The task is to find the pressure at which CsCl (CsCl type) has a lattice parameter a of 4.0315 Å, within 0.0060 Å. The runs use PBEsol in Quantum ESPRESSO. Only the following settings are available: 0, 0.5, 1, 1.5 and 2 GPa.

The first run, at 0 GPa, gives 4.0627 Å. So far the result is too high, and pressure usually shortens the lattice parameters. This points to 0.5 GPa as the next setting. It gives 4.0287 Å. This is within the tolerance, so the search ends here.